This search concerns Lu2Ti2O7 (Fd-3m). We want the biaxial strain in the (001) plane at which its density is 7.643 g/cm³, within 0.020 g/cm³. All runs use MACE-MPA-0 in MACE. The available settings are -3, -2, -1 and 0 %. No other values can be used.

At 0 %, the first run gives 7.336 g/cm³. The value so far is too low. Since stretching a crystal usually lowers its density, we move to -1 %. It gives 7.435 g/cm³. From the last two runs, a straight line points to about -3.1 %. We use -3 %, the nearest available setting. The result is 7.640 g/cm³. The result is within the tolerance. The search is done.